The density of HfB2 (P6/mmm) as a function of share of Hf replaced by Nb

We seek the share of Hf replaced by Nb that brings the density of HfB2 (P6/mmm) to 7.0 g/cm³. The tolerance is 0.2 g/cm³. Calculations use PBEsol in VASP. Calculations are available only at 0, 25, 50, 75 and 100 %.

The search begins at 75 %, with a result of 8.1 g/cm³.

This is too high. One run does not show which way to go. A second run at 25 % gives 10.3 g/cm³.

A straight line through the last two points meets the target near 100 %. We take 100 %, the nearest setting, which gives 7.0 g/cm³.

It matches the target of 7.0 g/cm³ within the tolerance. No further runs are needed.